### Minimum direct gap of crystals of space group R3m and selection of a candidate

This search concerns 9 crystals of space group R3m, of which one with a minimum direct gap within 0.100 eV of 1.708 eV is to be found. Each candidate is evaluated separately in VASP with G0W0@PBE. The geometries were taken from an earlier relaxation with PBEsol. Known values of the mean atomic mass for all candidates are given in the following table.

| candidate | mean atomic mass (u) |
|---|---|
| ZrHfGe2O6 | 51.10 |
| InGaZnO4 | 44.85 |
| YAlAsP | 55.45 |
| AlTlAsP | 84.31 |
| Ga2O3 | 37.49 |
| LiAlSe2 | 47.97 |
| Ga4As3P | 66.83 |
| BeHgS2 | 68.43 |
| GaBN2 | 27.14 |

Earlier results for crystals of space group R3m show that those with a higher mean atomic mass mostly have a smaller minimum direct gap. This is used to guide the choice of candidates. A first calculation for GaBN2 gave a minimum direct gap of 4.802 eV. As the last result is too high, Ga4As3P, with a higher mean atomic mass (66.83 u), was calculated next and gave 1.625 eV. This is within the tolerance of the target, so this crystal is the one sought, and the search was ended after two runs.